For MgF2 (rutile), we search for the pressure that brings the minimum direct gap to 7.035 eV, within 0.030 eV. Each run uses PBE in GPAW. Only the settings 0, 3, 6 and 9 GPa are available for a run, and the search stays within them.

At 9 GPa, the first calculation yields 7.388 eV. The search starts at the end of the available range, but the value there is too high. As a result, every remaining candidate lies on one side, and 3 GPa comes next. It yields 7.041 eV. With this value inside the tolerance, no further run is needed.